Tuning the density of YGa2N3 (Cm) by pressure

I sought the pressure at which the density of YGa2N3 (Cm) comes to 5.52 g/cm³ with a tolerance of 0.01 g/cm³, running PBE calculations in SIESTA 5.4.2 at several settings. The available data are limited to the settings 0, 2.5, 5 and 7.5 GPa.

At 0 GPa, the starting point, the result is 5.33 g/cm³.

It is known that pressure raises the density. With the current value too low, this points me towards 5 GPa, where the result is 5.53 g/cm³.

With this result inside the tolerance, no further runs are needed. The search took two runs.

If I interpolate between the runs, the value 5.52 g/cm³ itself corresponds to about 4.75 GPa.